At which thickness of a film with (110) faces does the band gap of LiF (rock salt) reach 6.536 eV, within 0.020 eV? Calculations with r2SCAN in the unnamed code answer this. The choice of setting is restricted to 4.3, 9.9, 15.6 and 21.3 Å.

The first run, at 21.3 Å, gives 6.960 eV.

Since the first run, at an extreme setting, came out too high, only the settings on one side remain. Setting 15.6 Å follows and gives 6.958 eV.

Right direction, too short a step. The next run, further on at 9.9 Å, gives 6.946 eV.

The last step fell short in the right direction, so 4.3 Å, further on, comes next: 6.529 eV.

The target 6.536 eV is met within the tolerance, which ends the search after four runs.